Matching a target mean nearest-neighbour distance within crystals that contain silver

Question: which of the 12 crystals that contain silver reaches a mean nearest-neighbour distance of 2.6315 Å, within 0.0400 Å? It is answered by calculating one candidate at a time with MACE-MPA-0 in MACE. The mean atomic mass of each candidate is already known:

\begin{tabular}{lr}
\hline
candidate & mean atomic mass (u) \\
\hline
AgBi2 (Cmcm) & 175 \\
Rb5AgTe3 (P-62m) & 102 \\
RbCuAgBr4 (I-4m2) & 82 \\
InAg5PO6 (P312) & 60 \\
InAgSnO4 (Pmc2\_1) & 58 \\
CuAgIrRu (P3m1) & 116 \\
LiAgTe (half-Heusler) & 81 \\
Cu2Ag2SO (Cmm2) & 65 \\
LaAgSO (P3m1) & 74 \\
TaAgRu2 (Heusler) & 123 \\
MgAgHBr2 (Pmmm) & 59 \\
CoCuAg (P2\_1/m) & 77 \\
\hline
\end{tabular}

To choose the next candidate, use the trend seen earlier for crystals that contain silver: those with a higher mean atomic mass mostly have a larger mean nearest-neighbour distance.

Candidate one, TaAgRu2, has a mean nearest-neighbour distance of 2.7317 Å. Since the value is too high, the search moves to a lower mean atomic mass. The choice is Rb5AgTe3 (102 u), which gives 3.2855 Å. With Rb5AgTe3, the result moved away from the target, which the rule of thumb did not predict. Mean atomic mass is not everything, and the search continues. To bring the value down, InAgSnO4 is taken next, since its mean atomic mass is lower (58 u). The result is 2.1454 Å. Drawing a straight line through the last two results gives a mean atomic mass of about 77 u for the target. Next, then, is CoCuAg (77 u), with 2.5244 Å. The straight line through the last two points meets the target at a mean atomic mass near 82 u. The candidate closest to this is RbCuAgBr4 (82 u): 2.6534 Å. This is the crystal that was looked for, so the search ends here.